**AlN (wurtzite): isotopically pure lattice thermal conductivity at 300 K against shear strain between [0001] and [1-100]**

The workflow varies the shear strain between [0001] and [1-100] for AlN (wurtzite). It stops when the calculated isotopically pure lattice thermal conductivity at 300 K is within 0.4 W/(m K) of 311.8 W/(m K). All runs use PET-OMat-S+D3(BJ) in UPET. Only the settings 0, +0.75, +1.5 and +2.25 % are available for runs.

The first run is at 0 %. It gives 322.6 W/(m K). An extreme setting was used first. Its result is too high. This leaves the settings on one side only. The workflow selects +0.75 % from them and obtains 312.8 W/(m K). The direction was right, but the step was too small. A run at +2.25 %, further along, follows. The result is 309.1 W/(m K). Fitting a straight line to the last two runs gives an estimate of +1.16 %. The run is made at +1.5 %, the nearest available setting. The result is 311.9 W/(m K). The result is close enough to the target. The search finishes after four runs.

All runs from this workflow are collected in the following table. They appear in the order of execution.

```
strain (%)  lattice thermal conductivity at 300 K, single isotopes (W/(m K))
0                                                                      322.6
0.75                                                                   312.8
2.25                                                                   309.1
1.5                                                                    311.9
```